Finding the thickness of a film with (110) faces that gives MoGe2 (I4/mmm) a chosen work function

For MoGe2 (I4/mmm), the work function is to reach 4.313 eV, within 0.008 eV. The thickness of a film with (110) faces needed for this is found with PBE calculations in GPAW 26.7.0. Values can be obtained at 4.7, 7.1, 9.4 and 11.8 Å, but not in between.

The first run, at 9.4 Å, gives 4.264 eV. This is below the target. A second run, at 7.1 Å, is needed to find the direction. It gives 4.309 eV. That is within the tolerance, so no further run is needed.